**Matching a wanted mean nearest-neighbour distance in TiCo (CsCl type) by changing the biaxial strain in the (001) plane**

I search for the biaxial strain in the (001) plane that gives TiCo (CsCl type) a mean nearest-neighbour distance of 2.5463 Å, within 0.0020 Å. The runs use MEAM in LAMMPS 22 Jul 2025. I can run the calculations at -1.5, -0.75, 0, +0.75 and +1.5 % and at no other settings.

The first result, at -1.5 %, is 2.5166 Å. The value so far is too low. Since stretching a crystal usually moves its atoms apart, I move to 0 %, which gives 2.5300 Å.

The linear estimate from the last two runs puts the target at about +1.82 %. At +1.5 %, the closest setting I can use, the value is 2.5471 Å. This meets the target 2.5463 Å within the tolerance, so no further runs are needed.

For reference, this table collects every run from the text above, in the order in which I ran them.

```
strain (%),mean nearest-neighbour distance (Å)
-1.5,2.5166
0,2.5300
1.5,2.5471
```